Searching among crystals that contain zinc for a chosen effective electron mass

Among 12 crystals that contain zinc, we look for one with an effective electron mass of 0.098 mₑ, within 0.008 mₑ. The effective electron mass is calculated for one candidate at a time with PBEsol+D3 in GPAW. Before these calculations, each structure was relaxed with another method, PBE.

Here is the band gap for each candidate, as found in earlier calculations.

```
candidate            band gap (eV)
Zn3CdTe2Se2 (P-4m2)            0.6
BaZnNF (P4/nmm)                1.5
Zn4TeSe3 (P-43m)               0.9
Mg3ZnSi2Ge2N8 (P1)             2.9
CaZn3Te4 (Amm2)                1.0
MgZn3Si2Ge2N8 (P1)             2.7
Zn2Al2GaInO8 (Pm)              1.7
Zn2CdTeS2 (Imm2)               0.4
MgZnCdTe3 (P3m1)               0.8
ZnSnO3 (C2/m)                  0.6
Zn2SiGeN4 (Pc)                 2.4
CaZn2TeS2 (Imm2)               0.5
```

Previous results for crystals that contain zinc point to a pattern. Those with a larger band gap tend to have a larger effective electron mass, and this pattern steers the search. The first candidate is BaZnNF, whose effective electron mass comes out at 0.292 mₑ. Too high, so we move to a smaller band gap. The choice is Zn2CdTeS2, whose band gap is 0.4 eV, and its result is 0.093 mₑ. The target of 0.098 mₑ has now been reached closely enough, and this crystal ends the search after two runs.